The aim is to find the biaxial strain in its plane at which the minimum direct gap of In6Se5S (single layer) reaches 1.620 eV, within 0.030 eV. This is determined by calculations with MS2 in VASP. Structural relaxation preceded these calculations and was carried out with r2SCAN. Calculations are available only at the following settings: -1, 0, +1 and +2 %.

At 0 %, the first run yields 1.964 eV. Too high so far. The direction cannot be inferred from a single run, so the next run is at -1 %, with a result of 2.147 eV. A straight line through the last two runs reaches the target at about +1.9 %. The nearest available setting is +2 %, which gives 1.612 eV. This meets the target within the tolerance. In total, three runs were needed.

The table below lists all runs described above, in the order in which they were made.

\begin{tabular}{lr}
\hline
strain (\%) & minimum direct gap (eV) \\
\hline
0 & 1.964 \\
-1 & 2.147 \\
2 & 1.612 \\
\hline
\end{tabular}